At what biaxial strain in the (001) plane does the maximum zone-centre phonon frequency without LO shift of RuSb2 (Pnnm) reach 253 cm⁻¹, within 2 cm⁻¹? This is determined by calculations with r2SCAN in VASP. Calculations are possible at -2, -1, 0, +1 and +2 % and at no other settings.

The initial run at 0 % gives a value of 244 cm⁻¹.
Since the result lies below the target and the direction is not yet known, a second run is made at +1 %, giving 234 cm⁻¹.
By a linear estimate from the last two runs, the target lies near -0.9 %. The closest available setting, -1 %, gives 254 cm⁻¹.
This value meets the tolerance, and no further runs are needed.